The task is to pick out, from 11 crystals that contain magnesium, a crystal whose mean nearest-neighbour distance is 2.68 Å within 0.05 Å. Candidates are run one after another with PET-MAD-S 1.6 in UPET 0.3.1. Candidates with their known mean atomic mass:

| candidate | mean atomic mass (u) |
|---|---|
| MgPdF4 (Cmmm) | 34 |
| La2MgCdAg4 (P4/mmm) | 106 |
| Mg2Ge2SeC2S (Fmm2) | 41 |
| Mg3In (Cu3Au type) | 47 |
| Mg4Sb2O9 (P-3c1) | 32 |
| MgZn5Cd2Te8 (P3m1) | 100 |
| Mg3Hg2Se5 (I-4m2) | 87 |
| Mg3TeSe2 (P3m1) | 60 |
| Mg5CdO6 (C2/m) | 27 |
| Mg4SiGe2SnN8 (P1) | 31 |
| MgSc2 (P6_3/mmc) | 38 |

Guide for the search: among crystals that contain magnesium, the mean atomic mass and the mean nearest-neighbour distance have mostly risen together in earlier results, a higher mean atomic mass going with a larger mean nearest-neighbour distance. First candidate: Mg2Ge2SeC2S, mean nearest-neighbour distance 2.13 Å. Result below target. Next candidate Mg3Hg2Se5, whose mean atomic mass of 87 u is higher. It gives 2.61 Å. From a linear estimate the target should lie at a mean atomic mass of about 94 u. The nearest candidate still untried is MgZn5Cd2Te8, at 100 u, which gives 2.68 Å. Match found: this is the crystal that was looked for. Search closed.